# Selecting by band gap among crystals that contain gallium

My question here is which of 12 crystals that contain gallium reaches a band gap of 2.65 eV, with a tolerance of 0.20 eV. I answered it by calculating candidates one after another with HSE06 in VASP 6.6.1. The crystal structures used here had previously been relaxed with r2SCAN.

I list here the mean atomic mass of the candidates, a quantity already available for all of them.

```
candidate            mean atomic mass (u)
KGaSiO4 (P6_3)                       28.7
GaIr (R-3m)                         131.0
GaN (NiAs type)                      41.9
Al3GaIn2Sb3As3 (Cm)                  80.9
AlGaCu2O4 (Imm2)                     36.0
Sc2Ga3InN6 (P-3m1)                   41.5
AlGaInSb3 (I4mm)                     96.1
Ga2O3 (R-3c)                         37.5
GaIn3P4 (P-43m)                      67.3
GaCuSiO4 (C2/m)                      32.2
Y6ScGaN8 (R-3m)                      47.5
Ga4Sb3As (Amm2)                      89.9
```

For crystals that contain gallium, previous results indicate that the band gap is mostly smaller when the mean atomic mass is higher. This tells me which candidate to take next.

1. I began with GaIr, for which the band gap comes out as 0.00 eV.
2. Too low. The next choice is therefore Al3GaIn2Sb3As3, with a lower mean atomic mass of 80.9 u. Its result is 0.51 eV.
3. The result is below the target. Moving to a lower mean atomic mass, I took Sc2Ga3InN6, at 41.5 u, which gives 2.65 eV.

I stop here, since this crystal meets the target of 2.65 eV.